### Search among crystals with the rock-salt structure for a given band gap

Task: among 11 crystals with the rock-salt structure, find one with a band gap of 5.43 eV ± 0.20 eV. Candidates are calculated one by one with PBE0@PBE in GPAW. The crystal structures had been relaxed beforehand with PBEsol. The candidates are listed with their known mean atomic masses:

| candidate | mean atomic mass (u) |
|---|---|
| SrSe | 83.3 |
| NaI | 74.9 |
| BaO | 76.7 |
| SrTe | 107.6 |
| CaO | 28.0 |
| CaSe | 59.5 |
| CsBr | 106.4 |
| SrO | 51.8 |
| KCl | 37.3 |
| MgO | 20.2 |
| AgBr | 93.9 |

The selection was guided by earlier results for crystals with the rock-salt structure, according to which those with a higher mean atomic mass mostly have a smaller band gap.

The search begins with KCl, which gives 7.37 eV. To bring the value down, NaI is calculated (mean atomic mass 74.9 u, higher): 5.40 eV. With this result the search ends, since this crystal is the one being looked for.